Which of 12 films with (110) faces that contain carbon has a density of states near the Fermi level of 0.427 states/eV per atom, within 0.009 states/eV per atom? To find out, the density of states near the Fermi level is calculated for one candidate at a time with PBE in VASP. Earlier calculations give the mean nearest-neighbour distance of each candidate, and these values are listed in the table below.

```
candidate      crystal structure                     film  mean nearest-neighbour distance (Å)
ZrNbCN(110)               P4/mmm                    4.6 Å                               2.1772
V2BC(110)                      –    8 Å, V at the surface                               2.0452
ZrTaC2(110)               P4/mmm                    9.2 Å                               2.2154
Zr5CN4(110)               I4/mmm                    9.2 Å                               2.2101
ZrHfCN(110)               P4/mmm                    4.6 Å                               2.2276
Ta2VC3(110)               I4/mmm                    4.4 Å                               2.0970
Zr2HfCN2(110)               I4mm                    9.2 Å                               2.2046
Hf2TiC3(110)                   –  10 Å, Ti at the surface                               2.1793
Hf6C5(110)                  C2/m                    9.4 Å                               2.1838
HfTiCN(110)               P4/mmm                    6.8 Å                               2.1636
TaC(110)               rock salt                   11.1 Å                               2.1887
V2CN(110)                 P4/mmm                    8.3 Å                               1.9959
```

Earlier results for films with (110) faces that contain carbon show that those with a larger mean nearest-neighbour distance mostly have a lower density of states near the Fermi level. This trend guides the choice of which candidate to try next.

The search begins with ZrHfCN(110), which yields 0.305 states/eV per atom. Since the value lies below the target, we turn to a crystal with a smaller mean nearest-neighbour distance, namely ZrNbCN(110) with 2.1772 Å, and obtain 0.431 states/eV per atom. With that, the search is over, since this crystal matches the target within the tolerance after two runs.